Calculations with PBEsol, carried out in GPAW, are used to find the strain along [11-20] under uniaxial stress that brings the Fermi velocity of YB2 (P6/mmm) to 6.01 ×10⁵ m/s, within 0.01 ×10⁵ m/s. Runs exist for -3, -2, -1 and 0 % only.

At 0 %, the starting point, the result is 6.11 ×10⁵ m/s. Too high a value at the very first setting, which lies at one end of the range, leaves settings on one side only. Of these, −1 % is tried next and gives 6.08 ×10⁵ m/s. A straight line through the last two runs reaches the target at about −3.3 %. The nearest available setting is −3 %, which gives 5.88 ×10⁵ m/s. The last two runs, joined by a straight line, point to roughly −1.7 %. −2 % is the closest setting available and yields 6.01 ×10⁵ m/s. That result meets the target of 6.01 ×10⁵ m/s within the tolerance, so no further runs are needed.